# Dependence of the electron affinity of LiGaO2 (R-3m) on the thickness of a film with (11-20) faces and choice of a working point

The aim of this experiment is to find the thickness of a film with (11-20) faces at which LiGaO2 (R-3m) has an electron affinity of 3.02 eV, with a tolerance of 0.01 eV. The runs use HSE06@PBE in GPAW 26.7.0. Before these calculations, the crystal structures had been relaxed with PBEsol. The possible settings for a run are limited to 4.4, 5.8, 7.3 and 8.7 Å, so the answer has to be found among these values.

We begin at 5.8 Å, which yields 3.14 eV. The value lies above the target, and a single point does not tell the direction, so we try 8.7 Å next and obtain 2.99 eV. With the target between the values at 5.8 Å and 8.7 Å, the next setting is 7.3 Å, which lies between them. The result is 3.02 eV. The deviation from the target is now within the tolerance. The search therefore ends after three runs.